Using SIESTA with PBE, we vary the biaxial strain in the (0001) plane for GaInSbP (P3m1) until its mean nearest-neighbour distance comes to 2.527 Å, within 0.001 Å. The available runs cover -0.5, 0, +0.5 and +1 % and no other settings.

Starting from 0 %, the calculation returns 2.531 Å.

So far the result is too high. It is known that stretching a crystal usually moves its atoms apart. This points to -0.5 % as the next setting, which yields 2.526 Å.

The result is close enough to 2.527 Å, and no further runs are needed.

Exactly 2.527 Å would occur at about -0.400 %, interpolated between the runs.